### Finding the strain along [010] under uniaxial stress that gives TiTa3Si8 (C222) the wanted uniaxial stress

For TiTa3Si8 (C222), the uniaxial stress is to be brought to −3.6 GPa, within 0.8 GPa, by varying the strain along [010] under uniaxial stress. Calculations with r2SCAN in VASP supply the values. The accessible settings are limited to -2.4, -1.2, +1.2 and +2.4 %.

The search begins at +1.2 %, which gives 3.5 GPa. So far the result is too high. It is known that more stretching needs more tensile stress. The search therefore moves to −2.4 %, which gives −9.0 GPa. A linear estimate from the last two results puts the target near −0.8 %. The closest setting available, −1.2 %, gives −4.0 GPa. At −1.2 %, with −4.0 GPa, the target of −3.6 GPa is met after three runs.